This search concerns In2Ge2Te4S (Cm): which pressure brings its lattice parameter a to 12.55 Å, within 0.05 Å? Each run is a calculation with r2SCAN in VASP. Runs may be made at 0, 2, 4 and 8 GPa. No other settings are possible.

A first run is made at 0 GPa. It gives 13.52 Å. The value obtained is too high. Physically, pressure usually shortens the lattice parameters. The search accordingly proceeds to 2 GPa, with a result of 13.04 Å. The last two runs, joined by a straight line, point to about 4.0 GPa. At 4 GPa, the nearest setting available, the result is 12.79 Å. The direction was correct but the distance insufficient, so 8 GPa is tried next. It yields 12.56 Å. The target is 12.55 Å, and this result falls within the tolerance. The search ends after four runs.

All runs described above are listed below in the order in which they were made.

| pressure (GPa) | a (Å) |
|---|---|
| 0 | 13.52 |
| 2 | 13.04 |
| 4 | 12.79 |
| 8 | 12.56 |